What pressure gives AlGaBN3 (Cm) the minimum direct gap we want?

At which pressure does the minimum direct gap of AlGaBN3 (Cm) reach 3.00 eV, give or take 0.02 eV? Calculations with r2SCAN in GPAW 26.7.0 can answer that. For the geometry, an earlier relaxation with r2SCAN+D3(BJ) was used. The choice is limited to the settings that can actually be calculated, namely 0, 4, 8 and 16 GPa.

At 0 GPa, the first calculation comes out at 2.88 eV.

The opening run sat at one end of the range of settings, and its value was too low. With only one direction left to explore, we move to 8 GPa, which produces 3.03 eV.

The target sits between what 0 GPa and 8 GPa gave, so the next run goes in between, at 4 GPa, and yields 2.95 eV.

The search ends without a match. Settings 4 GPa and 8 GPa sit next to each other and bracket the target of 3.00 eV, but both results miss it by more than the tolerance. Of the two, 8 GPa comes closer, with 3.03 eV. Drawing a straight line between them puts the target at roughly 6.5 GPa.

The following table gathers the runs from start to finish, in the order they were made.

| pressure (GPa) | minimum direct gap (eV) |
|---|---|
| 0 | 2.88 |
| 8 | 3.03 |
| 4 | 2.95 |